### Picking a crystal from crystals of space group P4mm by its maximum zone-centre phonon frequency without LO shift

This page records a search among 12 crystals of space group P4mm for a maximum zone-centre phonon frequency without LO shift of 842.7 cm⁻¹ (tolerance 20.0 cm⁻¹). Calculations were done one by one with PET-MAD-S 1.6 in UPET 0.3.1. Earlier calculations already give the mean nearest-neighbour distance for all candidates. Here they are:

\begin{tabular}{lr}
\hline
candidate & mean nearest-neighbour distance (Å) \\
\hline
HfPbSb2S2 & 2.72 \\
Ti3Nb2Al11 & 2.76 \\
PbZrO3 & 2.14 \\
AlPt2Ir2As & 2.39 \\
Ba2VSbN4 & 2.16 \\
Ta2Si3Ge & 2.67 \\
Nb2W2CN & 2.15 \\
Zn4SbAs & 2.68 \\
NaSr2CBr & 2.73 \\
Al2CuSn & 2.72 \\
TiGeO3 & 1.90 \\
AlAg2Ir2As & 2.49 \\
\hline
\end{tabular}

For crystals of space group P4mm, earlier results point to a pattern: a larger mean nearest-neighbour distance usually comes with a lower maximum zone-centre phonon frequency without LO shift. That is what I went by here. First candidate: Al2CuSn, with 288.0 cm⁻¹. That is too low, so next is a crystal with a smaller mean nearest-neighbour distance: TiGeO3, with 1.90 Å. It gives 832.7 cm⁻¹. This crystal fits the target within the tolerance, and I stopped the search after two runs.